**Which of the crystals that contain iridium comes closest to a target density of states near the Fermi level**

Here the task is to pick, out of 11 crystals that contain iridium, one whose density of states near the Fermi level is 0.89 states/eV per atom, within 0.05 states/eV per atom. Each candidate is run separately with LDA in FLEUR. The crystal structures had been relaxed with PBE before these calculations. The table lists the known mean atomic mass for each candidate.

```json
[
  {"candidate": "CoIr", "structure": "R-3m", "mean atomic mass (u)": 125.6},
  {"candidate": "Pt3Ir", "structure": "P4/mmm", "mean atomic mass (u)": 194.4},
  {"candidate": "NiIr2Si6", "structure": "P-3m1", "mean atomic mass (u)": 68.0},
  {"candidate": "CoIr2Si6", "structure": "Immm", "mean atomic mass (u)": 68.0},
  {"candidate": "Pt5IrSiGe2", "structure": "Pm", "mean atomic mass (u)": 149.0},
  {"candidate": "IrRu3Si4", "structure": "Pm", "mean atomic mass (u)": 76.0},
  {"candidate": "Pt3IrSi4", "structure": "Pm", "mean atomic mass (u)": 111.2},
  {"candidate": "PdIrGe", "structure": "P-62m", "mean atomic mass (u)": 123.8},
  {"candidate": "Al3Ir", "structure": "C2/m", "mean atomic mass (u)": 68.3},
  {"candidate": "Ir2Ru", "structure": "CdI2 type", "mean atomic mass (u)": 161.8},
  {"candidate": "NiIrW2", "structure": "Pmmm", "mean atomic mass (u)": 154.6}
]
```

The choice is guided by a trend seen in earlier results for crystals that contain iridium: a higher mean atomic mass mostly goes with a higher density of states near the Fermi level. I began with Al3Ir and got a density of states near the Fermi level of 0.31 states/eV per atom. Since the result is below the target, I picked PdIrGe, with a higher mean atomic mass of 123.8 u, and got 0.66 states/eV per atom. Based on a straight line through the previous two results, a mean atomic mass of about 160.3 u should do it. That makes Ir2Ru (161.8 u) the best choice left, and it gives 0.92 states/eV per atom. This crystal matches 0.89 states/eV per atom within tolerance, which ends the search.